At what pressure does the volume per atom of MnBi (NiAs type) reach 21.3 Å³, within 0.1 Å³? This is determined by calculations with MACE-MPA-0 in MACE 0.3.16. Calculations are possible at 0, 1.5, 3, 4.5 and 6 GPa and at no other settings.

Starting at 0 GPa, the result is 22.6 Å³. The value obtained is too high. Physically, pressure lowers the volume per atom. The search accordingly proceeds to 1.5 GPa, with a result of 22.1 Å³.

A linear estimate through the two latest runs gives about 3.9 GPa. The run at the nearest setting, 4.5 GPa, yields 21.3 Å³. The target is 21.3 Å³, and this result falls within the tolerance. The search ends after three runs.

The following table gives every run described so far, in order of execution.

```
pressure (GPa)  volume per atom (Å³)
0                               22.6
1.5                             22.1
4.5                             21.3
```